The candidates are 8 crystals of space group Pna2_1, and the target is a formation energy of -1.5495 eV/atom, within 0.0700 eV/atom. Calculations with PBE in VASP treat them one at a time.

For each candidate, the volume per atom is known from earlier calculations and appears in the following table.

```
candidate,volume per atom (Å³)
ScGaN2,13.10
GaInO3,11.10
MnAsP4,15.92
NiAgSb,18.36
MgSiAs2,24.18
Al2O3,9.26
ScBN2,9.31
ScInN2,15.30
```

Earlier results for crystals of space group Pna2_1 show that those with a larger volume per atom mostly have a higher formation energy, and this guides the choice of candidates.

1. Calculation starts with ScInN2, whose formation energy comes out at -0.7763 eV/atom.
2. The next candidate, GaInO3, has a smaller volume per atom of 11.10 Å³, chosen because the last result was too high. Its result is -1.6439 eV/atom.
3. A straight line through the last two results puts the target at a volume per atom of about 11.56 Å³. Of the remaining candidates, ScGaN2 comes nearest with 13.10 Å³ and gives -1.0221 eV/atom.

The results so far, read with the rule that directed the search, narrow the volume per atom of the wanted crystal to the range from 11.10 Å³ to 13.10 Å³. No candidate not yet computed falls within it, so the search ends here after three runs. The best approach to the target of -1.5495 eV/atom was -1.6439 eV/atom, obtained for GaInO3.